The aim is to establish, by MEAM calculations in LAMMPS, the strain along [010] under uniaxial stress at which the volume per atom of Ni5Pt (P2/m) equals 11.773 Å³ to within 0.005 Å³. For this study, calculations are possible at 0, +0.75, +1.5 and +2.25 % and at no other setting.

The initial run was made at 0 % and gave 11.735 Å³.

The value so far is too low. Since stretching a crystal usually gives it more volume, the next setting is +1.5 %, on the side this indicates. It gives 11.802 Å³.

The last two runs, joined by a straight line, point to about +0.85 %. The run at +0.75 %, the nearest available, gives 11.770 Å³.

That is close enough to the target, and the search stops at this point.